# Search over thickness of a film with (110) faces for a chosen electron affinity of In2PN (Pmc2_1)

The electron affinity of In2PN (Pmc2_1) was to be brought to 4.631 eV, within 0.030 eV, by choosing the thickness of a film with (110) faces. Each run used WC in SIESTA 5.4.2. Before these calculations, the structures were relaxed with PBEsol. Runs were possible only at 6.6, 10, 13.3 and 16.6 Å.

Run 1 was made at 10 Å and gave 4.364 eV.

Since the result was too low and the direction was not yet known, a run at 13.3 Å was added. It returned 4.537 eV.

The value approached the target without reaching it, so 16.6 Å was tried next. It returned 4.632 eV.

As this lay within the tolerance, the search stopped here, having used three runs.